# Finding the biaxial strain in the (0001) plane that gives In2TeC (R3m) a target volume per atom

For In2TeC (R3m), we search for the biaxial strain in the (0001) plane that gives a volume per atom of 23.81 Å³ within 0.07 Å³, using PBEsol in GPAW 26.7.0. Runs exist only at the following settings: -2, -1, 0, +1 and +2 %.

Starting at 0 %, the calculation gives 24.19 Å³. The current value is too high, and stretching a crystal usually gives it more volume. The search therefore continues with −2 %, where it finds 23.46 Å³. A straight line through the two latest runs hits the target at roughly −1.0 %. At −1 %, the nearest available setting, the result is 23.82 Å³. The search stops at −1 %, where the value of 23.82 Å³ meets the target of 23.81 Å³.